**Which share of Ni replaced by In gives NiBr2 (R-3m) the maximum gap near the Fermi level we want?**

We want to know at which share of Ni replaced by In the maximum gap near the Fermi level of NiBr2 (R-3m) comes to 0.806 eV, allowing 0.002 eV either way. PBE+D3(BJ) calculations in GPAW will tell us. In this exercise, calculations are limited to 0, 8.33, 14.29 and 25 %.

The first run, at 0 %, gives 0.630 eV. Our first run sat at the end of the range of settings, and its value came out too low. Only settings on one side remain, so we try 8.33 % next, which gives 0.715 eV. A linear estimate based on the last two runs points to about 17.2 %. We take the nearest available setting, 14.29 %, which gives 0.801 eV. This is an improvement, but not yet enough, so we continue to 25 % and get 0.812 eV. The search ends without a match. The target of 0.806 eV lies between the results for 14.29 % and 25 %, which are neighbours among the available settings, and both miss the tolerance. Of the two, 14.29 % comes closest with 0.801 eV. Drawing a straight line between them puts the target at about 19.2 %.